## Finding the biaxial strain in the (001) plane that gives In5AsP4 (I-4m2) a chosen in-plane stress

The task was to set the biaxial strain in the (001) plane so that In5AsP4 (I-4m2) had an in-plane stress of -1.13 GPa, within 0.10 GPa. Calculations with GFN1-xTB in tblite 0.8.0 answered it. The available settings were -1.5, -0.75, +0.75 and +1.5 %. No others could be used.

First we tried -0.75 %. That gave -0.56 GPa. The current value was too high. The next step followed from the fact that more stretching needs more tensile stress. We chose -1.5 %. It gave -1.12 GPa. The result was close enough to the target of -1.13 GPa. The search ended after two runs.